The search covers 11 films with (110) faces and seeks an electron affinity of 4.8 eV, within 0.1 eV, using PBE+D3(BJ) in CP2K 2026.2 for one candidate after another. A separate method, PBEsol, supplies the relaxed crystal structures used here.

The following table gives the band gap of each candidate from earlier calculations.

| candidate | crystal structure | film | band gap (eV) |
|---|---|---|---|
| InN(110) | zinc blende | 7.1 Å | 0.7 |
| BAs(110) | zinc blende | 6.7 Å | 0.5 |
| LiAgTe(110) | half-Heusler | 4.6 Å | 1.5 |
| NaF(110) | rock salt | 16.4 Å | 5.0 |
| In2Si2O7(110) | C2/m | 5.2 Å | 2.1 |
| Mg3ZnO4(110) | P4/mmm | 8.5 Å | 2.4 |
| Mg2As2O7(110) | C2/m | 10.2 Å | 3.2 |
| Ca2ZnN2(110) | I4/mmm | 10.0 Å | 1.0 |
| AlCuSe2(110) | I-42d | 5.9 Å | 0.7 |
| Ga2InAs3(110) | Cmc2_1 | 12.0 Å | 1.0 |
| BP(110) | zinc blende | 11.2 Å | 0.3 |

For films with (110) faces, earlier results link a larger band gap to a smaller electron affinity in most cases. The choice of the next candidate follows this trend.

InN(110) comes first and gives 4.6 eV.

Too low. A candidate with a smaller band gap follows, namely BAs(110) at 0.5 eV, and yields 4.7 eV.

This matches the target of 4.8 eV, and the search ends after two runs.